Setting the strain along [0001] under uniaxial stress to match a wanted transverse strain for GaIn5N6 (P3m1)

We want to find the strain along [0001] under uniaxial stress at which GaIn5N6 (P3m1) has a transverse strain of -0.145 %, give or take 0.030 %. The runs use LDA in CP2K. The settings available for a run are -1, -0.5, +0.5 and +1 %, and nothing in between.

Our first setting is +1 %, which gives -0.288 %.

The result so far is too low. Since a crystal that is stretched in one direction usually shrinks across it, the next run moves to -0.5 %, which gives 0.131 %.

From the last two runs, a linear estimate lands at about +0.49 %. The closest setting we have is +0.5 %. There the value is -0.152 %.

This meets the target within the tolerance. The search took three runs in total.